The question for NaNO3 (R-3c) is at which pressure its band gap reaches 5.312 eV, within 0.007 eV. We are answering it with HSE06@PBE calculations in GPAW 26.7.0. Before these calculations, we relaxed all structures with r2SCAN. The available settings are 0, 2.5, 5 and 7.5 GPa, and nothing in between can be run.

The first run, at 2.5 GPa, gives 5.266 eV. Too low so far. To see which way the value moves, we ran a second point at 0 GPa and got 5.216 eV.

Drawing a straight line through the last two results puts the target near 4.8 GPa. We ran the closest available setting, 5 GPa, and got 5.312 eV. That result falls inside the tolerance, which completes the search.